# Choosing among crystals that contain calcium by their bulk moduli

Among 14 crystals that contain calcium, we look for one with a bulk modulus within 6.0 GPa of 51.5 GPa. Calculations with PBEsol in VASP are run for one candidate at a time.

Earlier calculations give the formation energy of each candidate, as listed in the table below.

| candidate | formation energy (eV/atom) |
|---|---|
| SrCaPd4P4 (Cmmm) | −0.9023 |
| CaTiO3 (cubic perovskite) | −3.2157 |
| CaCuH3 (cubic perovskite) | −0.3776 |
| CaGaSiH (P3m1) | −0.4303 |
| CaSn3 (Cu3Au type) | −0.4658 |
| CaTaNO2 (P4mm) | −2.4188 |
| K2CaH4 (I4/mmm) | −0.3446 |
| CaTa2O6 (P-31m) | −3.0663 |
| Ca3Al (Fm-3m) | −0.0568 |
| Ca2AlSbO6 (Fm-3m) | −2.6010 |
| CaMgSi (P4/nmm) | −0.4339 |
| CaSn3S4 (Pm-3m) | −0.8995 |
| CaMg2 (P6_3/mmc) | −0.1190 |
| CaTl3 (Cu3Au type) | −0.2804 |

The choice is guided by earlier results for crystals that contain calcium, in which a higher formation energy mostly comes with a lower bulk modulus.

The first candidate is CaTa2O6, with a bulk modulus of 111.7 GPa. The result is above the target. We therefore turn to a crystal with a higher formation energy, namely CaTaNO2 (−2.4188 eV/atom), and obtain 129.9 GPa. This runs against the rule of thumb: CaTaNO2 takes us further from the target. Other factors besides the formation energy play a part, so the search goes on. Since the value is too high, we choose CaSn3S4, whose formation energy is higher, at −0.8995 eV/atom. Its result is 61.8 GPa. The linear estimate from the last two results is a formation energy of about −0.6697 eV/atom. Of the crystals left, CaSn3, at −0.4658 eV/atom, is nearest, and it gives 50.7 GPa. No further crystals need to be checked, since this one is within the tolerance of the target.